**The surface energy of CoSi2 (fluorite) as the thickness of a film with (110) faces is varied**

At which thickness of a film with (110) faces does the surface energy of CoSi2 (fluorite) come to 1.704 J/m², within 0.003 J/m²? We answered this with PBE calculations in VASP. Only 3.8, 5.7, 7.6 and 9.5 Å are available as settings for the runs.

At 3.8 Å, the result is 1.577 J/m². The result of the first run was too low. That run used a setting at the end of the range, so only one side was left to search. With 5.7 Å, the value was 1.669 J/m². The value moved toward the target but did not reach it. The next run, at 9.5 Å, gives 1.705 J/m². The target was 1.704 J/m², and this result is within the tolerance. The search ended after three runs.